For TaWMoN3 (R3), the biaxial strain in the (0001) plane is sought that gives a maximum zone-centre phonon frequency without LO shift of 548 cm⁻¹ to within 2 cm⁻¹. Each setting is evaluated with r2SCAN in the unnamed code. Calculations are available only at -1.5, -0.75, 0 and +0.75 %, so the question can be answered only for these settings.

For the first run, at −0.75 %, the value obtained is 568 cm⁻¹. The value is too high. Since one run alone does not indicate the direction, a second calculation follows at 0 %, yielding 558 cm⁻¹. From a straight line through the latest two points, the target is expected at about +0.75 %. The next run therefore uses +0.75 %, the closest available setting, and yields 548 cm⁻¹. With this value inside the tolerance, no further runs are needed.

All calculations made in the course of the search appear in the following table, in chronological order.

| strain (%) | max. phonon at Γ, no LO shift (cm⁻¹) |
|---|---|
| −0.75 | 568 |
| 0 | 558 |
| 0.75 | 548 |